**Adjustment of the biaxial strain in the (0001) plane to reach a chosen mean nearest-neighbour distance for YAlGaInO6 (R3)**

The aim here is to find the biaxial strain in the (0001) plane at which YAlGaInO6 (R3) has a mean nearest-neighbour distance of 1.9772 Å, within 0.0008 Å, using PBEsol calculations in the unnamed code. The workflow supports runs at the following settings only: -0.5, 0, +0.5 and +1 %.

A first calculation at +0.5 % returns 1.9722 Å. Because stretching a crystal usually moves its atoms apart and the current value is too low, the workflow selects +1 % as the next setting. It returns 1.9776 Å. With this value inside the tolerance, the workflow finishes.